The question is at which biaxial strain in the (0001) plane the in-plane stress of AlGa2In3P6 (P3m1) comes to 3.7 GPa to within 0.4 GPa. It is answered by calculations with PET-MAD-S 1.6+D3(BJ) in UPET. The available settings are limited to -2.4, -1.2, +1.2 and +2.4 %, and each run uses one of these.

At −1.2 % the first result is −2.0 GPa. The current result is too low. It is known that more stretching needs more tensile stress, so the search moves to +1.2 %, where the value is 1.8 GPa. On a linear estimate the target lies at about +2.4 %. Of the settings available, +2.4 % is nearest. It gives 3.5 GPa. The result agrees with the target of 3.7 GPa to within the tolerance, so the search is complete after three runs.